# Crystals of space group C2/m screened by effective electron mass

The target was an effective electron mass of 0.40 mₑ, within 0.02 mₑ, among 10 crystals of space group C2/m. Each candidate was calculated separately with r2SCAN+rVV10 in VASP.

Values of the minimum direct gap, taken from earlier calculations, were available for all candidates and are listed below.

| candidate | minimum direct gap (eV) |
|---|---|
| GeSnSb4Te8 | 0.391 |
| Bi4Sb2Te8S | 0.408 |
| CoBiS3 | 0.621 |
| AlB2N3 | 3.416 |
| B2PN | 1.466 |
| HfPtS4 | 1.065 |
| PdGeO3 | 1.115 |
| PtSnS4 | 1.544 |
| Pb2OF2 | 3.145 |
| GeBiSbTe4 | 0.568 |

The choice of candidates followed earlier results for crystals of space group C2/m, in which a larger minimum direct gap mostly came with a larger effective electron mass. PdGeO3 was calculated first and gave 1.31 mₑ. Since the value was above the target, the search moved to a smaller minimum direct gap with GeSnSb4Te8, at 0.391 eV, which gave 0.10 mₑ. Following a straight line through the two latest results, the target lay at a minimum direct gap of about 0.571 eV. GeBiSbTe4, at 0.568 eV, was the nearest of those left and gave 0.11 mₑ. This was too low, so a crystal with a larger minimum direct gap came next: HfPtS4, with 1.065 eV. It gave 0.40 mₑ. This crystal met the tolerance, and the search stopped after four runs.